## Strain along [0001] under uniaxial stress needed for a given uniaxial stress in Si3Ge3N8 (R3)

Which strain along [0001] under uniaxial stress gives Si3Ge3N8 (R3) a uniaxial stress of 13.795 GPa, to within 1.000 GPa? r2SCAN runs in VASP settle this. Only the settings -3, -1.5, +1.5 and +3 % are available for runs.

At −3 % the first run gives −14.223 GPa.

So far the value is too low, and more stretching needs more tensile stress. Hence the next run uses +1.5 %. Result: 6.824 GPa.

The last two runs give a linear estimate of about +3.0 %. At +3 %, the nearest available setting, the result is 13.133 GPa.

The result is close enough to 13.795 GPa, and the search is complete after three runs.